**Matching a prescribed maximum zone-centre phonon frequency without LO shift within a set of crystals that contain sulfur**

Calculations with PBEsol in GPAW are used, one candidate at a time, to find which of 12 crystals that contain sulfur has a maximum zone-centre phonon frequency without LO shift of 494.82 cm⁻¹ to within 10.00 cm⁻¹.

Earlier calculations give the mean nearest-neighbour distance of each candidate, as listed below.

```
candidate          mean nearest-neighbour distance (Å)
Cd2PbSeS2 (P3m1)                                 2.601
Zn3CdSe3S (R3m)                                  2.406
GaInAu2S4 (I-42m)                                2.386
K2CdSiS4 (I-42m)                                 2.413
Ge2SeS (R-3m)                                    2.703
Mg2ScCuS4 (I-42m)                                2.362
Li2ScBiS4 (C2/m)                                 2.621
BaMoS4 (I4_1/a)                                  2.353
ZrHfS4 (I-4m2)                                   2.513
LiZnPS4 (I-4)                                    2.148
LiAlS2 (Pmmm)                                    2.372
TiSn3S8 (R-3m)                                   2.497
```

Earlier results for crystals that contain sulfur show that those with a larger mean nearest-neighbour distance mostly have a lower maximum zone-centre phonon frequency without LO shift. This guides the choice among the candidates.

A first calculation for Mg2ScCuS4 yields 354.74 cm⁻¹. With the value too low, LiZnPS4 follows, having a smaller mean nearest-neighbour distance of 2.148 Å. It gives 544.74 cm⁻¹. With the value too high, BaMoS4 follows, having a larger mean nearest-neighbour distance of 2.353 Å. It gives 492.32 cm⁻¹. Here the tolerance is met, and this crystal is the one that was looked for.